### Finding the biaxial strain in the (001) plane at which AgS (C2/c) reaches a set density

Sought is the biaxial strain in the (001) plane that brings the density of AgS (C2/c) to 6.243 g/cm³, to within 0.006 g/cm³, as calculated with PBEsol in VASP. Only the following settings are available: -2.4, -1.6, -0.8 and 0 %.

Starting at 0 %, the result is 6.115 g/cm³. So far the result is too low, and stretching a crystal usually lowers its density. This points to -1.6 % as the next setting. It gives 6.197 g/cm³. Next comes -2.4 %, the available setting nearest to -2.50 %, where a straight line through the last two runs reaches the target. It gives 6.240 g/cm³. The search therefore ends here, after three runs, with a result close enough to 6.243 g/cm³.